The share of Lu replaced by Sc is sought at which LuMg (CsCl type) has a lattice parameter a of 5.14 Å, within 0.01 Å, using calculations with PET-OMAD-S in UPET. No settings other than 0, 33.3, 66.7 and 100 % were accessible to the calculations.

The initial run at 0 % yields 5.18 Å.

The value from the first run, made at an extreme setting, exceeds the target. With the search thus confined to one side, 33.3 % follows and gives 5.14 Å. With this value inside the tolerance, no further runs are needed.